The task is to find the strain along [001] under uniaxial stress at which AlCuPt2 (P4/mmm) has a volume per atom of 13.73 Å³, within 0.01 Å³. I use PBEsol in VASP 6.6.1 for the calculations. You can choose among 0, +1.2, +2.4 and +3.6 %, since these are the settings at which runs can be done.

The first calculation is at +1.2 %. It gives 13.65 Å³. With the value too low, I look at what we know: stretching a crystal usually gives it more volume. This points me to +2.4 %, and that run gives 13.70 Å³. I fit a straight line to the last two runs and read off about +3.1 %. The run at +3.6 %, the nearest available setting, gives 13.75 Å³. The target of 13.73 Å³ falls between the results of the neighbouring settings +2.4 % and +3.6 %, and neither lies within the tolerance. So I end without a match and note +3.6 % as the closest, with 13.75 Å³. Drawing a straight line between the two results, I estimate about +3.1 %.